To find the strain along [1-100] under uniaxial stress at which Al10WMo (P312) has a volume per atom of 14.95 Å³ (within 0.01 Å³), I ran LDA calculations in VASP. We can run the calculations at -0.75, 0, +0.75 and +1.5 % and at no other setting.

The first run is at 0 % and gives 14.89 Å³.

So far the value is too low. The next setting follows from the fact that stretching a crystal usually gives it more volume, which points to +0.75 %. Its result is 14.95 Å³. The value is acceptably close to 14.95 Å³, so no further runs are needed.